In this exercise, we search 8 crystals that contain gold for one with a net spin moment per atom of 0.18 μB, to within 0.04 μB. Each candidate is calculated separately with LDA in VASP 6.6.1. The structures used here come from an earlier relaxation with PBEsol.

We start from the density of states near the Fermi level of each candidate, which earlier calculations provide. The values are collected below.

```
candidate          DOS within 0.2 eV of the Fermi level (states/eV per atom)
Co3Au3Sn2 (R-3m)                                                       1.004
TiAu (WC type)                                                         1.500
MnAuSb (P4/nmm)                                                        0.647
Mn3Zn4Au (Cmmm)                                                        0.684
TiAu (Pmma)                                                            1.173
InCoAu2Sn2 (Immm)                                                      0.682
FeNiAu2 (P4/mmm)                                                       1.488
TiAu (CsCl type)                                                       1.729
```

Among crystals that contain gold, earlier results show the net spin moment per atom mostly falling as the density of states near the Fermi level rises: a higher density of states near the Fermi level usually means a smaller net spin moment per atom. This guides the search. The first candidate is TiAu (CsCl type), and its net spin moment per atom comes out as 0.07 μB. The value is too low, so we choose TiAu (WC type), which has a lower density of states near the Fermi level of 1.500 states/eV per atom. The calculation gives 0.17 μB. That meets the target of 0.18 μB within the tolerance, so this is the crystal we wanted.